Strain along [1-100] under uniaxial stress as a route to a target minimum direct gap in Mg3H4O5 (P-3m1)

At which strain along [1-100] under uniaxial stress does the minimum direct gap of Mg3H4O5 (P-3m1) reach 3.808 eV, within 0.006 eV? Calculations with rev-vdW-DF2 in VASP answer this. Runs could be performed at -2, -1, 0, +1 and +2 % and at no other settings.

At 0 %, the first run yields 3.911 eV. Too high as it stands, the result leaves the direction open, so the next run is placed at +1 %. It gives 3.862 eV.

On a straight line through the two latest results, the target falls at about +2.1 %, and the run at +2 %, the nearest available setting, gives 3.811 eV. Since this is within the tolerance of the target value, the search was complete after three runs.